# Finding the biaxial strain in the (0001) plane at which ZrPCl (P3m1) reaches a chosen in-plane stress

Suppose we need ZrPCl (P3m1) with an in-plane stress of −3.4 GPa, within 0.3 GPa. Which biaxial strain in the (0001) plane achieves this? Calculations with PBE+D3(BJ) in VASP will tell. Calculations are available only at the following settings: -2.4, -1.2, +1.2 and +2.4 %.

At +2.4 %, the first result is 2.7 GPa. So far the result is too high. We know that more stretching needs more tensile stress. Following that, the next run uses −1.2 % and yields −1.6 GPa. The linear estimate from the last two runs is about −2.7 %. Taking the nearest setting, −2.4 %, we find −3.3 GPa. Here the result meets the target within the tolerance, and the search is complete after three runs.